Finding the strain along [100] under uniaxial stress that gives Al2CoNi (P2_1) its target volume per atom

This memo tracks a search: for Al2CoNi (P2_1), what strain along [100] under uniaxial stress brings the volume per atom to 11.82 Å³ within 0.01 Å³? Each run uses PBEsol in the unnamed plane-wave code. We can run the calculations at -3, -2, -1 and 0 % and at no other settings.

At −3 %, the first result is 11.73 Å³. So far the result is too low. We know that stretching a crystal usually gives it more volume, so that points to −1 % as the next setting. It gives 11.83 Å³. Close enough to the target of 11.82 Å³, so we are done after two runs. Exactly 11.82 Å³ would fall at about −1.20 %, going by interpolation between the runs.